At which biaxial strain in the (001) plane does the mean nearest-neighbour distance of CdZnS2 (P-4m2) come to 2.382 Å, within a tolerance of 0.001 Å? This is established through calculations with PBEsol using VASP 6.6.1. The set of permitted settings comprises 0, +0.75, +1.5 and +2.25 % and nothing beyond these.

A first calculation is carried out at +1.5 % and returns 2.392 Å.

It is known that stretching a crystal usually moves its atoms apart. As the value at this stage is too high, the search proceeds to +0.75 %, which gives 2.387 Å.

A straight line through the last two runs reaches the target at about 0.00 %. The nearest available setting is 0 %, which gives 2.382 Å.

This value lies within the tolerance, and the search concludes.